# Screening crystals of space group I-42m that contain oxygen by density

Search among 15 crystals of space group I-42m that contain oxygen for a density of 5.409 g/cm³, within 0.200 g/cm³. Each candidate is calculated separately with SevenNet-l3i5, using SevenNet. For each candidate, the mean atomic mass is already available:

```
candidate,mean atomic mass (u)
KLaNb2O6,45.98
CsLuSn2O6,64.13
KNa2AsO4,28.00
CaTiAl2O6,23.79
KLaTi2O6,36.97
Ba6SiGeO10,60.26
LaLuSc2O6,49.98
Zr3TiO8,37.46
LaLuIn2O6,63.95
SrHf2PbO6,74.78
SrTiAl2O6,28.54
NaScZr2O6,34.64
Ag2AuAsO4,68.95
LaGa2BiO6,58.33
SrZrAl2O6,32.88
```

For crystals of space group I-42m that contain oxygen, earlier results indicate that the density is mostly higher where the mean atomic mass is higher. The choice of candidates follows this trend.

For LaLuSc2O6, the first candidate, the calculated density is 6.460 g/cm³. Too high. Next is a crystal with a lower mean atomic mass, namely Zr3TiO8 (37.46 u), which gives 5.420 g/cm³. This is the crystal that was looked for. The search took two runs.